**Crystals that contain lead: search for a crystal with the required band gap**

Calculations with LAK in VASP were run one candidate at a time to find which of 12 crystals that contain lead gives a band gap of 2.411 eV within 0.200 eV. From earlier calculations, the formation energy was available for every candidate:

```json
[
  {"candidate": "Cs4CdPb3Br12 (Im-3m)", "formation energy (eV/atom)": -1.6622},
  {"candidate": "Pb4TeSe3 (Pm-3m)", "formation energy (eV/atom)": -0.6283},
  {"candidate": "CsPbF3 (R3c)", "formation energy (eV/atom)": -2.8670},
  {"candidate": "PbTiO3 (P4mm)", "formation energy (eV/atom)": -2.6853},
  {"candidate": "BaSrHfPbO6 (F-43m)", "formation energy (eV/atom)": -2.8436},
  {"candidate": "PbBIF4 (F-43m)", "formation energy (eV/atom)": -2.4630},
  {"candidate": "CdPbS2 (P4/mmm)", "formation energy (eV/atom)": -0.7041},
  {"candidate": "BaHf2PbO6 (P4/mmm)", "formation energy (eV/atom)": -3.3451},
  {"candidate": "Mg2Pb (CdI2 type)", "formation energy (eV/atom)": 0.0753},
  {"candidate": "ZnPb2O3 (C2/m)", "formation energy (eV/atom)": -1.3924},
  {"candidate": "SrHf2PbO6 (Pmm2)", "formation energy (eV/atom)": -3.3469},
  {"candidate": "SrHf2PbO6 (P-6m2)", "formation energy (eV/atom)": -2.8643}
]
```

The candidates were ordered using a trend found in earlier results for crystals that contain lead: those with a higher formation energy mostly had a smaller band gap.

ZnPb2O3 was calculated first. Its band gap came out at 2.014 eV.

The value was below the target. Cs4CdPb3Br12 followed, with a lower formation energy of -1.6622 eV/atom, and yielded 2.324 eV.

This crystal satisfied the criterion, and the search was closed.